Which biaxial strain in the (110) plane brings the mean nearest-neighbour distance of FeCoMo4B4 (P4/m) to 2.1243 Å, within 0.0009 Å, was established by successive PBE calculations with VASP. Only the settings -2, -1, 0, +1 and +2 % can be examined, as the runs are restricted to these values.

A first run at 0 % produces 2.1223 Å. It is known that stretching a crystal usually moves its atoms apart. As the result so far was too low, the search continued with +1 %, yielding 2.1268 Å. The neighbouring settings 0 % and +1 % enclose the target of 2.1243 Å, yet both results miss it by more than the tolerance. The best available choice is therefore 0 %, which gives 2.1223 Å. A straight line between the two results meets the target near +0.4 %.